Runs with PBEsol in SIESTA are used to determine the pressure at which NiSe (NiAs type) has a Fermi velocity of 4.04 ×10⁵ m/s, within 0.01 ×10⁵ m/s. Results can only be obtained for 0, 2.5, 5 and 7.5 GPa.

Starting at 0 GPa, the result is 3.95 ×10⁵ m/s. With the first result too low at an end of the range, only one side of the settings was left to try. Setting 5 GPa came next and yielded 4.09 ×10⁵ m/s. A linear estimate from the last two runs puts the target at roughly 3.2 GPa. The closest setting available is 2.5 GPa, and it gives 4.02 ×10⁵ m/s. Neither 2.5 GPa nor 5 GPa gives a result within the tolerance, although the target, 4.04 ×10⁵ m/s, lies between them. The closer of the pair is 2.5 GPa, at 4.02 ×10⁵ m/s. Interpolating linearly between them gives an estimate of about 3.2 GPa.